The aim is to find the biaxial strain in the (001) plane at which Sc8AlInN10 (P2/m) has a band gap of 0.328 eV, to within 0.006 eV. Calculations use PBE in FLEUR MaX-R8.1. Before these calculations, all structures had been relaxed with LDA. The choice of setting is limited to 0, +1.5, +3 and +4.5 %.

First run: +4.5 %, giving 0.249 eV. The first run used a setting at one end of the range. Its result was too low. Only settings on one side remain, so the next run uses +3 %. It gives 0.288 eV. From a straight line through the last two points, the target lies at about +1.5 %. The run at +1.5 % gives 0.327 eV. The target is met within the tolerance, and the search is complete.

The table below lists all runs in the order they were made.

\begin{tabular}{lr}
\hline
strain (\%) & band gap (eV) \\
\hline
4.5 & 0.249 \\
3 & 0.288 \\
1.5 & 0.327 \\
\hline
\end{tabular}